GLLB-SC calculations in GPAW are used to identify, among 10 crystals of space group Pmc2_1, a crystal whose band gap equals 5.938 eV within 0.200 eV. One candidate is calculated at a time. Prior to these calculations, all structures were relaxed with PBEsol.

The following table gives the mean atomic mass of each candidate, which is known in advance.

```
candidate,mean atomic mass (u)
BaTi2PbO6,54
GaInN2,53
Cd2TeSe,108
AgHS,47
HfSnO4,60
ScGaN2,36
ZrTiO4,34
GeSnSeS,76
HfTiO4,48
LiHS,13
```

Candidates are selected on the basis that, for crystals of space group Pmc2_1, earlier results mostly link a higher mean atomic mass with a smaller band gap. Cd2TeSe is calculated first and gives 1.331 eV. The result lies below the target, and the next candidate is therefore AgHS, whose mean atomic mass is lower at 47 u. A value of 2.124 eV is obtained. As the result is too low, ZrTiO4 is calculated next, its mean atomic mass of 34 u being lower. It yields 5.063 eV. Since this result is too low, a crystal with a lower mean atomic mass is selected next: LiHS, with 13 u, which gives 5.894 eV. The target of 5.938 eV is thus met by this crystal, and no further candidates were examined.